Finding the uniaxial strain along z that gives MgSe (rock salt) the wanted minimum direct gap

We want to find the uniaxial strain along z at which MgSe (rock salt) has a minimum direct gap of 2.22 eV, within 0.02 eV. The runs are done with PBEsol in the unnamed plane-wave code. Keep in mind that calculations are available only at -3, -2.5, -2, -1.5, -1, -0.5, 0, +0.5, +1, +1.5, +2, +2.5 and +3 %, so the answer has to be one of these settings.

We start at 0 % and obtain 2.50 eV.

This is too high, and one run does not tell us which way to go. A second run at -2.5 % gives 2.63 eV.

The direction was wrong. On the other side, at +0.5 %, we find 2.46 eV.

A straight line through the last two runs reaches the target at about +4.74 %. The nearest available setting is +3 %, which gives 2.22 eV.

That is close enough to the target of 2.22 eV, and the search ends after four runs.